At which strain along [110] under uniaxial stress does the volume per atom of Mo (bcc) come to 15.85 Å³, within 0.01 Å³? This was determined from PET-OMat-S calculations in UPET 0.3.1. Only the settings -1, -0.5, 0, +0.5 and +1 % are accessible in the present set of runs.

The first run, at +0.5 %, gives 15.82 Å³. At this stage the result was too low. It is known that stretching a crystal usually gives it more volume, so +1 % was chosen next, giving 15.85 Å³. No further settings were tried, as this value falls within the tolerance. The search thus required two runs.